Among 10 crystals that contain nitrogen, the target is a density of 7.097 g/cm³ to within 0.070 g/cm³. Calculations use PBEsol in VASP and treat one candidate at a time.

The following table gives the known mean atomic mass of every candidate.

| candidate | structure | mean atomic mass (u) |
|---|---|---|
| Cu3Sn2IN | R3m | 81.28 |
| Li2SnN2 | P-3m1 | 32.12 |
| Al2InP2N | P3m1 | 40.79 |
| Sn2SN2 | Immm | 59.50 |
| In3BN4 | P-43m | 51.41 |
| Hf3Ge3N8 | Pm | 61.82 |
| ZrTi3N4 | P4/mmm | 36.36 |
| Sc3GaInN5 | Cm | 38.94 |
| GaAuNCl | R3m | 79.04 |
| Sc3AlGa3N7 | Cm | 33.50 |

Earlier results show a trend for crystals that contain nitrogen. Those whose mean atomic mass is higher mostly have a higher density, and this guides the selection.

1. Candidate 1, Sn2SN2, yields 5.868 g/cm³.
2. That is too low, so a crystal with a higher mean atomic mass comes next: Cu3Sn2IN, with a mean atomic mass of 81.28 u. It gives 7.072 g/cm³.

This is the crystal the search was looking for.